Searching crystals of space group P-3m1 for a target effective hole mass

Using PW91 in FLEUR, we calculate the effective hole mass of 8 crystals of space group P-3m1 one after the other until one of them comes within 0.030 mₑ of 1.174 mₑ. We took the structures as relaxed with PBEsol and did not relax them again.

Earlier calculations provide the band gap of every candidate, as summarized in the following table.

| candidate | band gap (eV) |
|---|---|
| KTlI2 | 2.90 |
| KTlBr2 | 3.19 |
| La2SO2 | 3.09 |
| YInN2 | 0.83 |
| MgAl2C2 | 1.76 |
| LuScGa2O6 | 2.68 |
| YGaN2 | 0.36 |
| KTlCl2 | 3.69 |

Earlier results suggest a useful rule for crystals of space group P-3m1: those with a larger band gap mostly have a larger effective hole mass. The search followed this rule.

We start with La2SO2, which gives 1.603 mₑ. Since the value is too high, the next choice is MgAl2C2, with a smaller band gap of 1.76 eV. Its result is 0.617 mₑ. The next candidate is chosen with a straight line through the last two results, which meets the target at a band gap of about 2.51 eV. This is closest to LuScGa2O6 (2.68 eV), which gives 1.169 mₑ. This crystal is the one the search was after. Finding it took three runs in total.